**Films that contain nitrogen: selecting by band gap**

We search 13 films that contain nitrogen for a band gap of 1.9 eV, within 0.1 eV. The calculations use LDA in CP2K 2026.2. One candidate is done at a time.

From earlier calculations, the mean nearest-neighbour distance is known for every candidate. It is listed below.

```
candidate,crystal structure,film,mean nearest-neighbour distance (Å)
NaNO2(010),Imm2,10.8 Å,1.5254
Y2Al4Ga3N9(010),–,"14 Å, Y at the surface",1.9197
Sc2Al3N5(001),–,"10 Å, Sc at the surface",2.0041
CdSiN2(010),Pna2_1,6.7 Å,1.8037
Ge3N4(0001),P6_3/m,6.2 Å,1.7512
Ti5VN6(100),C2/m,12.6 Å,2.0214
ScInN2(001),I4_1/amd,9.1 Å,2.1909
V2CN(110),P4/mmm,4.1 Å,1.9461
Zn7Al7P5S7N2(11-20),–,"13 Å, N at the surface",2.1775
VMoN2(10-10),P-3m1,4.9 Å,1.9975
AlGaInN3(100),P2_1,9.8 Å,1.8919
Si3N4(0001),–,"7 Å, N at the surface",1.6705
Ca2ZnN2(100),I4/mmm,5.3 Å,1.9886
```

Among films that contain nitrogen, earlier results link the two properties. When the mean nearest-neighbour distance is larger, the band gap is mostly smaller. The choice follows this. The search begins with CdSiN2(010), whose band gap is 1.5 eV. The value falls short. The choice moves to a smaller mean nearest-neighbour distance: Ge3N4(0001), at 1.7512 Å. It gives 1.4 eV. The result for Ge3N4(0001) moved away from the target. This goes against the rule of thumb. So the mean nearest-neighbour distance is not all that counts. The search goes on. Since the result is too low, the next candidate has a smaller mean nearest-neighbour distance. This is Si3N4(0001), with 1.6705 Å. Its result: 1.9 eV. This crystal matches the target 1.9 eV. The search stops after three runs.